## Finding the share of P replaced by As for a target effective hole mass in SiP2O7 (P2_1/c)

For SiP2O7 (P2_1/c), the effective hole mass depends on the share of P replaced by As. This search finds the share of P replaced by As that gives an effective hole mass of 2.396 mₑ, within 0.001 mₑ. The calculations are done with PBE in GPAW 26.7.0. Before these calculations, the structures had been relaxed with PBEsol. The available settings are limited to 25, 50, 75 and 100 %.

Run one uses 75 %. It yields 2.398 mₑ. Since the value is too high, the setting has to change. Which way to change it is unknown after one run. The run at 25 % gives 2.486 mₑ.

The value moved further from the target. The setting is changed in the other direction, to 100 %. There the value is 2.396 mₑ. The result matches the target of 2.396 mₑ within the tolerance. No further runs are needed.

The table below lists all runs described above, in the order in which they were made.

```
share replaced (%)  hole mass (mₑ)
75                           2.398
25                           2.486
100                          2.396
```